Search over biaxial strain in the (111) plane for a specified density of Sr7CaTi8O24 (Pm-3m)

We require the biaxial strain in the (111) plane that brings the density of Sr7CaTi8O24 (Pm-3m) to 4.874 g/cm³ (tolerance 0.007 g/cm³). Runs were made with VASP at the PBE level. Calculations can only be run at the following settings: -1, -0.5, 0, +0.5 and +1 %.

The first run, at 0 %, gives 4.841 g/cm³.

Because stretching a crystal usually lowers its density, a value that is too low points towards -0.5 %. That setting is run next and yields 4.874 g/cm³.

This is within tolerance of the target, so the search ends after two runs.